SiO2 (rutile): dependence of the electron affinity on thickness of a film with (100) faces

The aim is to find the thickness of a film with (100) faces at which the electron affinity of SiO2 (rutile) equals 4.361 eV to within 0.010 eV. Calculations were performed with LDA in Quantum ESPRESSO 7.5. Structural relaxation was carried out beforehand with PBEsol. Calculations are available only at 6.3, 10.5, 14.7 and 18.9 Å.

The initial calculation at 18.9 Å yields 4.298 eV. An end setting was used first and its value is too low. Only one side is left to search, and 10.5 Å comes next, with 4.366 eV. The result at 10.5 Å, 4.366 eV, lies within the tolerance, so the search ends after two runs.